**Picking one of the crystals that contain tungsten by its shear modulus**

Which of 11 crystals that contain tungsten has a shear modulus of 47.1 GPa, within 0.7 GPa? The shear modulus is computed one candidate at a time with PET-OMAD-S+D3(BJ) in UPET 0.3.1.

Earlier calculations give the volume per atom of each candidate:

```
candidate     structure  volume per atom (Å³)
W3MoO8            P-6m2                11.324
W2Mo2TeSe7           Pm                19.298
InAgW2O8             P2                12.131
WMoTeSe2S            Pm                19.377
W2TeSe3           P-3m1                19.815
MgZnW2O8             P2                10.761
WMoSe2S2             Pm                17.607
W4TeS7             P3m1                17.258
W3MoSe2S6            Cm                17.033
W2MoSi6            C222                12.873
W2Mo2Te5SeS2         Pm                20.886
```

Earlier results for crystals that contain tungsten show that a larger volume per atom mostly goes with a lower shear modulus, which guides the choice here.

Starting with W4TeS7: 52.5 GPa.

Above the target. A larger volume per atom is tried with WMoSe2S2 (17.607 Å³), which gives 49.4 GPa.

Too high. A larger volume per atom should help, so W2Mo2TeSe7 (19.298 Å³) comes next and yields 47.5 GPa.

That is the one, so no further candidates need to be checked.